PBEsol calculations in VASP locate the biaxial strain in the (100) plane that gives NiAg5Sn2 (Pm) a volume per atom of 17.274 Å³, within 0.009 Å³. The available runs cover -0.5, 0, +0.5 and +1 % and no settings in between.

A first calculation at +0.5 % returns 17.212 Å³. The current result is too low, and stretching a crystal usually gives it more volume. The search therefore tries +1 % next and obtains 17.269 Å³. That result meets the tolerance, and the search ends after two runs.